The in-plane stress of SnPbO3 (I4/mcm) depends on the biaxial strain in the (001) plane, and the task is to find the setting at which it equals -4.422 GPa within 0.400 GPa. All calculations use r2SCAN in VASP. Only the settings -1.5, -0.75, +0.75 and +1.5 % are available for the runs.

At -0.75 %, the first run gives a value of -2.050 GPa.

More stretching needs more tensile stress, as is known from physics. With the current value too high, this fixes the side on which the next setting lies, and -1.5 % was therefore run. Its result was -4.216 GPa. This is close enough to the target to end the search, which took two runs in total.